### Share of Te replaced by Se required for a given density of IrTe2 (C2/m)

At which share of Te replaced by Se does IrTe2 (C2/m) attain a density of 10.580 g/cm³, within 0.020 g/cm³? The question was addressed by a series of PBEsol calculations in GPAW. Calculations are available only at 0, 16.7, 66.7, 83.3 and 100 %.

Starting at 16.7 % gave 10.542 g/cm³. The value falls short of the target, and with a single point the direction of change is unknown. A second calculation at 83.3 % gave 10.216 g/cm³.

The change went the wrong way, so 0 % was calculated next, on the other side, giving 10.587 g/cm³. With this result inside the tolerance, the search was concluded after three runs. An exact value of 10.580 g/cm³ would be expected at approximately 2.6 %, by interpolation between the runs.